**The shear strain ε_xy that brings PbTe (rock salt) to a chosen band gap**

This search looks for the shear strain ε_xy that gives PbTe (rock salt) a band gap of 0.73 eV, within 0.01 eV. Each run is a calculation with PBE in the unnamed code. Runs were possible at a fixed set of values, namely 0, +0.29, +0.57, +0.86, +1.14, +1.43, +1.71 and +2 %.

A first run at 0 % returns 0.83 eV. The first run sat at one end of the range of settings, and its result came out too high. That leaves settings on one side only. The next run, at +1.14 %, gives 0.72 eV.

This result is close enough to the target of 0.73 eV. The search is over after two runs. By interpolation, the value would hit 0.73 eV exactly at roughly +1.036 %.